**Searching crystals of space group I4/mmm for one with a wanted volume per atom**

I looked for a crystal with a volume per atom of 10.7 Å³, within 0.3 Å³, among 12 crystals of space group I4/mmm, working through them one at a time with r2SCAN in the unnamed code. The table below lists the mean atomic mass of each candidate, which was already known.

```json
[
  {"candidate": "MnCo5Pt2", "mean atomic mass (u)": 92.5},
  {"candidate": "Ag3Au", "mean atomic mass (u)": 130.1},
  {"candidate": "ZrH2", "mean atomic mass (u)": 31.1},
  {"candidate": "WGe2", "mean atomic mass (u)": 109.7},
  {"candidate": "Zr3TiO8", "mean atomic mass (u)": 37.5},
  {"candidate": "CuPt2", "mean atomic mass (u)": 151.2},
  {"candidate": "V7Ni", "mean atomic mass (u)": 51.9},
  {"candidate": "Sr2SiO4", "mean atomic mass (u)": 38.2},
  {"candidate": "InCu4Sn2Sb", "mean atomic mass (u)": 91.0},
  {"candidate": "ReGe2", "mean atomic mass (u)": 110.5},
  {"candidate": "Nb8In", "mean atomic mass (u)": 95.3},
  {"candidate": "W2Si3", "mean atomic mass (u)": 90.4}
]
```

Among crystals of space group I4/mmm, a higher mean atomic mass has mostly gone with a larger volume per atom in earlier results, which helped decide which candidate to try. The first candidate was Ag3Au, with a volume per atom of 17.3 Å³. To bring the value down, the next candidate needed a lower mean atomic mass, so I took V7Ni (51.9 u), which gave 12.8 Å³. This was too high, which called for a lower mean atomic mass. I chose Zr3TiO8 at 37.5 u, and the result was 10.6 Å³. That makes this crystal the one being looked for, and the search stops here.